Finding the pressure that gives SrPbBr4 (P4/nmm) a target mean nearest-neighbour distance

This section determines the pressure for which SrPbBr4 (P4/nmm) attains a mean nearest-neighbour distance of 2.952 Å, to within 0.002 Å, using PET-MAD-S 1.6+D3(BJ) calculations in UPET 0.3.1. It should be kept in mind that the runs are restricted to the settings 0, 2, 4 and 8 GPa.

At 0 GPa, the first run gives a value of 2.980 Å.

So far the value is too high. Since pressure usually brings the atoms closer together, the next setting should lie on the side that corrects this, and 4 GPa was chosen. It gave 2.951 Å. This is within the tolerance, and the search ends here after two runs.